### Finding the share of Se replaced by Te that gives Ge2SeS (Pmn2_1) a wanted density

The task: find the share of Se replaced by Te at which Ge2SeS (Pmn2_1) has a density of 5.12 g/cm³, to within 0.02 g/cm³. Each run is a rev-vdW-DF2 calculation in Quantum ESPRESSO. The choice is limited to 0, 25, 50, 75 and 100 %, the only settings at which runs can be made.

At 50 %, the first result is 4.94 g/cm³. That is too low, and one run does not show which way to go, so we try 0 %. It gives 4.79 g/cm³. The result moved away from the target. The next run is on the other side, at 75 %, and gives 5.02 g/cm³. Closer, but not there yet, so the next run goes on to 100 %: 5.12 g/cm³. This is within the tolerance, so the search stops here.